# Matching a wanted band gap within crystals that contain indium

The aim is to find, among 15 crystals that contain indium, one with a band gap of 4.8 eV to within 0.2 eV. Each candidate is calculated in turn with r2SCANh in the unnamed plane-wave code. The crystal structures had been relaxed with PBEsol before these calculations. The known mean atomic mass of all candidates is listed in the following table.

| candidate | mean atomic mass (u) |
|---|---|
| ScGaIn2N4 (R-3m) | 50.0 |
| GaInO3 (C2/m) | 46.5 |
| GaInO3 (R3) | 46.5 |
| LaIn2BiO6 (R32) | 67.4 |
| ScInSiGeO7 (P1) | 33.9 |
| In4Te3S3 (P1) | 93.8 |
| GaInN2 (P3m1) | 53.1 |
| InAgSe2 (P-4m2) | 95.2 |
| ScInN2 (C2/m) | 46.9 |
| GaInO3 (R3c) | 46.5 |
| AlGa2In3N6 (P31m) | 49.6 |
| Cs2RbInF6 (Fm-3m) | 58.0 |
| In3As2P (P3m1) | 87.5 |
| AlGa3In2Sb6 (P3m1) | 99.7 |
| YScGaInN4 (R3m) | 46.8 |

The choice is guided by earlier results for crystals that contain indium: where the mean atomic mass is higher, the band gap is mostly smaller.

1. The calculation for YScGaInN4, the first candidate, yields a band gap of 2.1 eV.
2. Since the value is below the target, we turn to ScInSiGeO7, with a lower mean atomic mass of 33.9 u. It returns 4.9 eV.

ScInSiGeO7 meets the target with 4.9 eV, after two runs.